At which strain along [001] under uniaxial stress does the density of AlGaO3 (Cm) come to 4.855 g/cm³? We accept results within 0.004 g/cm³. The calculations use PET-MAD-S 1.6 in UPET 0.3.1. Only the following settings are possible for the runs: -2, -1, 0, +1 and +2 %.

The first result, at 0 %, is 4.835 g/cm³. The value so far is too low. We know that stretching a crystal usually lowers its density. So the next run used -1 %. It gave 4.857 g/cm³. So the target of 4.855 g/cm³ is met within the tolerance. It took two runs. If we interpolate between the runs, the value would be exactly 4.855 g/cm³ at about -0.91 %.